Task: find which of 12 crystals that contain oxygen has a density of states near the Fermi level of 0.44 states/eV per atom, within 0.01 states/eV per atom. The density of states near the Fermi level is calculated for one candidate at a time with PBE in the unnamed code.

Each candidate's volume per atom, as obtained in earlier calculations, is given here.

| candidate | structure | volume per atom (Å³) |
|---|---|---|
| Sr2HfRuO6 | C2/m | 13.2 |
| VBO3 | R-3c | 9.1 |
| ZrNbO4 | P4/mmm | 10.8 |
| Ba2SnPbO6 | P4/mmm | 15.5 |
| VO2 | rutile | 9.9 |
| SrHfFe2O6 | P4/mmm | 10.6 |
| LaTiO3 | cubic perovskite | 12.4 |
| SrZrFe2O6 | P4/mmm | 10.7 |
| KHf2TiO6 | Fm-3m | 13.9 |
| HfTiTaO6 | Imm2 | 10.4 |
| AlRuBi2O6 | I4/m | 11.8 |
| VO2 | P4_2/mnm | 9.9 |

In earlier results on crystals that contain oxygen, volumes per atom and densities of states near the Fermi level mostly move in opposite directions, a larger volume per atom going with a lower density of states near the Fermi level. The search relies on this. First, ZrNbO4 is calculated. Its density of states near the Fermi level is 0.76 states/eV per atom. The result lies above the target, so the search moves to a larger volume per atom. KHf2TiO6, at 13.9 Å³, gives 0.35 states/eV per atom. Linear estimate: volume per atom of about 13.2 Å³. Nearest remaining candidate: Sr2HfRuO6 (13.2 Å³), giving 0.29 states/eV per atom. The step to Sr2HfRuO6 led away from the target, which shows that volume per atom is only a rough guide. The search proceeds. To raise the result, AlRuBi2O6 is tried, with a smaller volume per atom of 11.8 Å³. It gives 0.49 states/eV per atom. The linear estimate from the last two results is a volume per atom of about 12.2 Å³. The closest candidate left is LaTiO3, at 12.4 Å³, which gives 0.43 states/eV per atom. This is the crystal being looked for. The search ends after five runs.